Here we're looking for the share of Si replaced by Ge that gives CuPdSi4 (R-3m) a density of 7.08 g/cm³, within 0.10 g/cm³. The calculations are done with PET-OMat-S in UPET. The runs are limited to 0, 25, 50, 75 and 100 %, with nothing in between.

At 50 %, the result is 6.13 g/cm³.
The value is below the target, but one run doesn't tell us which way to move. At 100 % we get 7.07 g/cm³.
This result meets the target within the tolerance, and with two runs made, we're finished.